Screening of films with (001) faces by ionisation energy

Among 15 films with (001) faces, the aim is to find one whose ionisation energy equals 4.651 eV to within 0.100 eV. Candidates are calculated one after another with PBE in Quantum ESPRESSO.

For each candidate, the mean nearest-neighbour distance is known from earlier calculations and is given below.

| candidate | crystal structure | film | mean nearest-neighbour distance (Å) |
|---|---|---|---|
| HfTiO4(001) | C2/m | 19.6 Å | 1.91 |
| PbF2(001) | Pnma | 11.7 Å | 2.40 |
| CsAgCl2(001) | Cmcm | 5.8 Å | 2.79 |
| ZrTiO4(001) | P2/c | 5.2 Å | 1.90 |
| RbF(001) | rock salt | 17.2 Å | 2.84 |
| MgTi2O5(001) | Cmcm | 5.1 Å | 1.82 |
| Hg(001) | bcc | 3.8 Å | 3.48 |
| TiO2(001) | – | 9 Å, O at the surface | 1.81 |
| Al2O3(001) | C2/m | 16.5 Å | 1.79 |
| Co2SbAsS2(001) | P2_1 | 5.7 Å | 2.25 |
| CaMoO4(001) | I4_1/a | 8.7 Å | 1.89 |
| ZnWO4(001) | P2/c | 7.5 Å | 1.84 |
| CaWO4(001) | I4_1/a | 5.8 Å | 1.89 |
| Mg2ZnO3(001) | Immm | 18.1 Å | 2.09 |
| PbTe(001) | rock salt | 16.4 Å | 3.16 |

Within films with (001) faces, earlier results link a larger mean nearest-neighbour distance to a smaller value of ionisation energy in most cases. The candidates are chosen accordingly.

Starting with Al2O3(001), the ionisation energy is found to be 6.550 eV. Because the result is too high, CsAgCl2(001) is calculated next. Its mean nearest-neighbour distance of 2.79 Å is larger, and it yields 5.460 eV. This result is too high, so the next candidate has a larger mean nearest-neighbour distance: PbTe(001), with 3.16 Å. It gives 4.644 eV. This crystal fulfils the condition, which concludes the search.